For Hf6O (P-31c), the volume per atom depends on the biaxial strain in the (0001) plane. Runs with PBEsol in the unnamed plane-wave code are used to find where it equals 19.286 Å³, within 0.050 Å³. Runs are possible at -1, 0, +1 and +2 % and at no other setting.

We begin at 0 %. The result is 18.900 Å³. The value so far is too low. It is known that stretching a crystal usually gives it more volume. The next setting is therefore +1 %, on the side this points to. It gives 19.153 Å³. The direction was right, but the step was too short. At +2 %, further along, the value is 19.405 Å³. The results for +1 % and +2 % enclose the target of 19.286 Å³. These two settings are adjacent among those available. Neither is close enough to the target. The better of the pair is +2 %, at 19.405 Å³. A straight line through both results crosses the target at roughly +1.5 %.

The following table gathers the runs just described. Their order is the order of execution.

\begin{tabular}{lr}
\hline
strain (\%) & volume per atom (Å³) \\
\hline
0 & 18.900 \\
1 & 19.153 \\
2 & 19.405 \\
\hline
\end{tabular}